Here is the question. At which share of O replaced by N does the lattice parameter b of CaZn3O4 (Amm2) reach 7.89 Å, within 0.01 Å? We answer it with PBEsol calculations in Quantum ESPRESSO 7.5. The catch is that runs exist for 0, 6.25, 12.5 and 25 % and for nothing in between.

Start with 0 %. The value comes out at 7.84 Å. At the extreme setting used first, the computed value is too low. The remaining settings lie on a single side, and 12.5 % is taken next. It gives 7.89 Å. This is close enough to 7.89 Å. We are done, after two runs.